Matching a required formation energy across crystals that contain strontium

To determine which of 9 crystals that contain strontium has a formation energy of -1.164 eV/atom (tolerance 0.090 eV/atom), successive PBE calculations were performed in VASP 6.6.1, one candidate at a time.

Values of mean nearest-neighbour distance for each candidate, taken from earlier calculations, are listed below.

```
candidate     structure  mean nearest-neighbour distance (Å)
SrZrAl2O6           R32                                1.976
Ba3SrBi2           Immm                                3.624
BaSr2Ti3O9         P3m1                                2.057
SrZrAg2S4          Cmm2                                2.582
SrSn2Pb          P4/mmm                                3.493
Sr2TiSnO6          I4/m                                2.117
Ba2SrZrSn2O9       P3m1                                2.249
BaSrIrO4           I4mm                                2.193
SrCaPt3O8           R3m                                2.099
```

Earlier data for crystals that contain strontium suggest that the mean nearest-neighbour distance and the formation energy vary together: where the mean nearest-neighbour distance is larger, the formation energy is mostly higher as well. The choice of candidates followed this pattern.

1. BaSrIrO4 was calculated first, with a formation energy of -1.895 eV/atom.
2. With the result below the target, the search moved to Ba2SrZrSn2O9, whose mean nearest-neighbour distance is larger at 2.249 Å, and obtained -2.563 eV/atom.
3. The calculation for Ba2SrZrSn2O9 moved the result in the wrong direction, showing that other factors besides the mean nearest-neighbour distance play a part. The search went on. To raise the value, a candidate with a larger mean nearest-neighbour distance was selected. SrSn2Pb, with 3.493 Å, gave -0.371 eV/atom.
4. The result lies above the target. The next candidate, SrZrAg2S4, has a smaller mean nearest-neighbour distance (2.582 Å) and gave -1.103 eV/atom.

This crystal thus satisfies the target of -1.164 eV/atom and concludes the search.